# Search for a prescribed transverse speed of sound among crystals that contain cobalt

Among 11 crystals that contain cobalt, we seek one with a transverse speed of sound of 3.233 km/s ± 0.080 km/s, computing candidates in turn with PET-OMat-S using UPET.

For guidance, the mean atomic mass of each candidate is listed:

| candidate | structure | mean atomic mass (u) |
|---|---|---|
| CoNiPt | P2/m | 104.2 |
| Co5Cu | P2/m | 59.7 |
| Co3Cu | R-3m | 60.1 |
| ZnCo2Te4 | spinel | 99.1 |
| Al3Co2Ni2 | R-3m | 45.2 |
| NbCoB | P-62m | 54.2 |
| Co4Ni3Cu5 | Pmm2 | 60.8 |
| ZrTiCo4Si4 | C2/m | 48.7 |
| CoCuAgPt | Pmmm | 106.4 |
| MgCoO2 | R-3m | 28.8 |
| CoPt2Si6 | P-3m1 | 68.6 |

Among crystals that contain cobalt, a higher mean atomic mass has mostly gone with a lower transverse speed of sound in earlier results, and this guides the search.

For CoPt2Si6, the first candidate, the transverse speed of sound is 2.094 km/s.

Since the value lies below the target, we turn to Al3Co2Ni2, whose mean atomic mass is lower at 45.2 u. It gives 3.223 km/s.

With this result, the crystal matching 3.233 km/s is found.